# Tuning the band gap of NaCl (CsCl type) by volume per atom

I sought the volume per atom at which the band gap of NaCl (CsCl type) comes to 5.96 eV with a tolerance of 0.02 eV, running PBE0 calculations in the unnamed plane-wave code at several settings. The available data are limited to the settings 21.478, 21.907, 22.766 and 25.195 Å³.

At 21.478 Å³, the starting point, the result is 6.02 eV. I began at one end of the range of settings, and the result there was too high. All remaining candidates lie on the opposite side, so the second run uses 21.907 Å³. It gives 5.95 eV. This meets the target of 5.96 eV within the tolerance, which concludes the search.